Strain along [100] under uniaxial stress as a route to a target volume per atom in Ga4SbP3 (Amm2)

The aim is to find the strain along [100] under uniaxial stress at which Ga4SbP3 (Amm2) has a volume per atom of 23.114 Å³, within 0.009 Å³. Each run is a PBE calculation in Quantum ESPRESSO. The search is limited to the settings 0, +0.5, +1 and +1.5 %, since runs are possible there and nowhere else.

The first run, at +1.5 %, gives 23.179 Å³.

The current result is too high, and stretching a crystal usually gives it more volume. The search therefore continues with +1 %, which gives 23.119 Å³.

This is within the tolerance, and the search ends after two runs.